The formation energy of crystals of space group C222 and a search for a set value

The task is to find which of 13 crystals of space group C222 has a formation energy of -0.406 eV/atom, to within 0.100 eV/atom. We work through the candidates one by one. The calculations use PBEsol in VASP.

Earlier calculations give the mean nearest-neighbour distance for each candidate. They are listed in the table below.

| candidate | mean nearest-neighbour distance (Å) |
|---|---|
| HfNb3O8 | 2.011 |
| HfV3O8 | 1.910 |
| AuSn8Sb | 2.904 |
| ZrHfRu2O8 | 1.999 |
| HfSi3O8 | 1.805 |
| Hf2SnO6 | 1.931 |
| ZrTi2O6 | 1.824 |
| Hf3TiO8 | 1.999 |
| ScHfV2Al4Sb4 | 2.760 |
| TiTaSi3Ge | 2.556 |
| ZrGe2O6 | 1.763 |
| Al8Cu2PtRu | 2.537 |
| Ti2TaGe6 | 2.646 |

Earlier results for crystals of space group C222 show a trend. Those with a larger mean nearest-neighbour distance mostly have a higher formation energy. I used this to choose the next candidate. Our first candidate is ScHfV2Al4Sb4, with a calculated formation energy of -0.198 eV/atom. That value is too high. We move to a smaller mean nearest-neighbour distance and take Ti2TaGe6, whose mean nearest-neighbour distance is 2.646 Å. The result is -0.460 eV/atom. This result is within the tolerance, so the search is over. This is the crystal we wanted.